At which biaxial strain in the (100) plane the mean nearest-neighbour distance of WMo7N8 (P2/m) reaches 2.1848 Å, within 0.0008 Å, is determined below by a series of PBE calculations in VASP. The available runs are restricted to the settings -0.5, 0, +0.5 and +1 %.

The initial run is made at 0 % and gives 2.1744 Å.

It is known that stretching a crystal usually moves its atoms apart. With the present value too low, the appropriate next setting is +0.5 %, and it gives 2.1794 Å.

From the last two runs, a linear estimate puts the target at approximately +1.04 %. The next run is therefore at +1 %, the nearest setting available, and gives 2.1845 Å.

With 2.1845 Å at +1 %, the target of 2.1848 Å is met. In total, three runs were needed.

Listed in chronological order, the runs were as follows.

| strain (%) | mean nearest-neighbour distance (Å) |
|---|---|
| 0 | 2.1744 |
| 0.5 | 2.1794 |
| 1 | 2.1845 |